The density of CoNiCuPt (Pmmm) as a function of biaxial strain in the (100) plane

For CoNiCuPt (Pmmm), we search for the biaxial strain in the (100) plane that gives a density of 13.291 g/cm³ within 0.010 g/cm³. The runs use EAM in LAMMPS. Calculations are available only at -1.5, -0.75, 0, +0.75 and +1.5 %.

Run one uses 0 % and gives 13.339 g/cm³.

The value so far is too high. Since stretching a crystal usually lowers its density, the next run uses +1.5 %. It gives 13.237 g/cm³.

Drawing a straight line through the last two results points to about +0.71 %. At the nearest setting, +0.75 %, the result is 13.286 g/cm³.

This is within the tolerance of the target, so the search stops.